## Finding the biaxial strain in the (001) plane that gives GaAlN2 (P-4m2) the right volume per atom

This search looks for the biaxial strain in the (001) plane that brings the volume per atom of GaAlN2 (P-4m2) to 11.42 Å³, to within 0.02 Å³, using vdW-DF in SIESTA 5.4.2. Runs are available at -2, -1, 0, +1 and +2 % and at no other settings.

The first run, at 0 %, gives 11.54 Å³.
So far the result is too high. Physics offers a guide here: stretching a crystal usually gives it more volume. Following that hint, the next run uses -1 % and yields 11.42 Å³.
That is within the tolerance, so the search ends there, after two runs.